Search among crystals of four elements for a set maximum zone-centre phonon frequency without LO shift

The aim is to find which of 14 crystals of four elements has a maximum zone-centre phonon frequency without LO shift of 431.5 cm⁻¹, to within 20.0 cm⁻¹. The maximum zone-centre phonon frequency without LO shift is calculated for one candidate at a time with PET-OMat-S in UPET 0.3.1.

For reference, the table below lists the mean nearest-neighbour distance of every candidate from previous calculations.

```
candidate           mean nearest-neighbour distance (Å)
TaCrMo2P4 (Pmm2)                                   2.43
YSc6InN8 (C2/m)                                    2.25
Mg2CdCuO4 (Pm)                                     2.00
La2ScAlSe6 (Fm-3m)                                 2.68
CdCo2SnO6 (R3)                                     1.97
Na2BeSnS4 (I-4)                                    2.33
BaLa3P3S (P-6m2)                                   2.95
Ag2SnPbSe4 (I-4)                                   2.67
CoRuSiGe (P2_1)                                    2.35
La2AlBiO6 (I4/m)                                   2.07
HfTaVC3 (P3m1)                                     2.19
NiAgAsI (R3m)                                      2.59
Li4LaNbN4 (P2/m)                                   2.05
Ga4SbAs2P (Pmm2)                                   2.47
```

The choice is guided by earlier results for crystals of four elements: in these, the maximum zone-centre phonon frequency without LO shift is mostly lower where the mean nearest-neighbour distance is larger.

The search starts with Na2BeSnS4, which gives 508.1 cm⁻¹. Too high, so Ga4SbAs2P is chosen next for its larger mean nearest-neighbour distance of 2.47 Å. Its result is 331.8 cm⁻¹. This is too low, so a crystal with a smaller mean nearest-neighbour distance is tried next: CoRuSiGe, whose mean nearest-neighbour distance is 2.35 Å. It gives 422.3 cm⁻¹. This crystal is therefore the one that was looked for, and no further candidates need checking.